# Identifying a crystal with a specified maximum zone-centre phonon frequency without LO shift among crystals that contain germanium

We sought the crystal among 8 crystals that contain germanium whose maximum zone-centre phonon frequency without LO shift is 392 cm⁻¹, within 20 cm⁻¹. The maximum zone-centre phonon frequency without LO shift was calculated for one candidate at a time with PBEsol in the unnamed plane-wave code.

Earlier calculations provide the bulk modulus for every candidate. These values are given in the following table.

| candidate | structure | bulk modulus (GPa) |
|---|---|---|
| Si3Ge3Sn2 | P3m1 | 65 |
| Zr3Ge3N8 | R-3m | 206 |
| Si4GeC5 | I-4 | 214 |
| ScCdGe | P6_3mc | 82 |
| SrCuPdGe2 | I-4m2 | 86 |
| AlNi4Ge3 | Im-3m | 159 |
| Zr2TaGe6 | C222 | 138 |
| Ge2SnTe2Se | Cm | 42 |

Among crystals that contain germanium, a higher bulk modulus mostly goes with a higher maximum zone-centre phonon frequency without LO shift, according to earlier results. We use this to guide the search.

1. For the first candidate, Zr3Ge3N8, the maximum zone-centre phonon frequency without LO shift came out as 825 cm⁻¹.
2. With the result above the target, we turned to ScCdGe, whose bulk modulus of 82 GPa is lower. It yielded 229 cm⁻¹.
3. The last result fell short of the target. We therefore moved to a higher bulk modulus and calculated Zr2TaGe6 (138 GPa), obtaining 258 cm⁻¹.
4. To raise the result, the next candidate needed a higher bulk modulus. AlNi4Ge3, with 159 GPa, gave 290 cm⁻¹.

The search ended without a match. Given the results so far and the rule that guided the search, the wanted crystal should have a bulk modulus between 159 GPa and 206 GPa. None of the untried candidates falls within this interval. The closest result was that of AlNi4Ge3, at 290 cm⁻¹.